Here, 13 crystals of four elements are candidates for an effective electron mass of 0.221 mₑ, with a tolerance of 0.020 mₑ. Their effective electron masses are calculated singly with PBE+D3, run in CP2K 2026.2, until one fits. The crystal structures used here had previously been relaxed with PBEsol. The table below lists the candidates together with their minimum direct gap, as obtained in earlier calculations.

| candidate | structure | minimum direct gap (eV) |
|---|---|---|
| BaLiGaP2 | I-4m2 | 0.435 |
| MgZn4CdTe6 | C2 | 1.296 |
| Cs2LuAgI6 | Fm-3m | 2.303 |
| GaIn5As2P4 | P1 | 0.443 |
| AlGaIn2S6 | R3 | 1.085 |
| Na2Li2SeO | R3m | 1.596 |
| BaSrLi2Cl6 | P4/mmm | 4.647 |
| Sr2ZnTeO6 | C2/m | 1.536 |
| AlGaIn2S6 | P-6m2 | 0.414 |
| KLaSn2O6 | P4/mmm | 1.757 |
| AlGaB2N4 | Cm | 3.982 |
| Ca2Ga2HgO6 | R-3m | 0.705 |
| Zn2Cd4Se3S3 | P3m1 | 0.746 |

Previous results for crystals of four elements reveal that the minimum direct gap and the effective electron mass tend to rise together, those with a larger minimum direct gap mostly having a larger effective electron mass. This helps to narrow the search.

The first candidate is AlGaB2N4, whose effective electron mass comes out as 0.699 mₑ. The last result lies above the target, which points to a crystal with a smaller minimum direct gap. Ca2Ga2HgO6, at 0.705 eV, produces 0.226 mₑ. With this value close to 0.221 mₑ, the search has found its crystal after two runs.